For AlPt3 (Cu3Au type), the strain along [110] under uniaxial stress is varied until the density reaches 17.356 g/cm³ within 0.010 g/cm³. Each run is a PBEsol calculation in Quantum ESPRESSO. Results are available for -1.5, 0, +1.5 and +3 %, and nowhere in between.

The search opens with a run at 0 %, which gives 17.546 g/cm³. The value so far is too high. Since stretching a crystal usually lowers its density, the next run uses +3 %, which gives 17.354 g/cm³. That result is close enough to 17.356 g/cm³, and the search stops after two runs. Interpolated between the runs, +2.97 % is roughly where exactly 17.356 g/cm³ would be reached.